Goal: find the share of Sb replaced by As at which the bulk modulus of Al3GaSb4 (Pm) reaches 58.3 GPa, within 0.9 GPa. Calculations with PET-MAD-S 1.6 in UPET. Runs are possible only at 0, 25, 50, 75 and 100 %.

The first calculation, at 25 %, returns 54.9 GPa. Below target. One run does not show which way to go, so 0 % is tried next: 51.0 GPa. Drawing a line through the last two results gives about 47 %. At 50 % the result is 58.9 GPa. This result is close enough to 58.3 GPa, and the search ends.